The search concerns 11 crystals of space group P4mm that contain oxygen, and the goal is a mean nearest-neighbour distance of 2.078 Å, within 0.007 Å. With rev-vdW-DF2 in VASP, the candidates are calculated one at a time.

The table below lists the mean atomic mass of each candidate, which is already known.

\begin{tabular}{lr}
\hline
candidate & mean atomic mass (u) \\
\hline
ScBiO3 & 60.4 \\
CaSnO2 & 47.7 \\
CdCu2Ge3O6 & 46.1 \\
CdSnO2 & 65.8 \\
ZrHf2Pb3O9 & 80.9 \\
HfPbO3 & 86.7 \\
CdCu2Pb3O6 & 79.8 \\
Mg2CdSnO4 & 43.0 \\
CdCu2Sn3O6 & 57.6 \\
GeSnBr2O2 & 63.9 \\
MgTiO3 & 24.0 \\
\hline
\end{tabular}

Previous results for crystals of space group P4mm that contain oxygen indicate that a higher mean atomic mass mostly comes with a larger mean nearest-neighbour distance. Candidates are chosen with this in mind.

Calculated first, CdCu2Pb3O6 has a mean nearest-neighbour distance of 2.149 Å.

Above the target as it is, this result calls for a crystal with a lower mean atomic mass. The choice falls on GeSnBr2O2, with 63.9 u, which gives 2.461 Å.

Here the rule of thumb fails, as the value for GeSnBr2O2 has moved away from the target. Other factors besides the mean atomic mass must play a part, and further candidates are needed. With the last value too high, MgTiO3 is taken next, as its mean atomic mass (24.0 u) is lower. The calculation yields 1.885 Å.

The linear estimate from the last two results is a mean atomic mass of about 37.4 u. Closest to this among those left is Mg2CdSnO4 at 43.0 u, giving 2.082 Å.

With this result inside the tolerance, the search among the crystals stops here.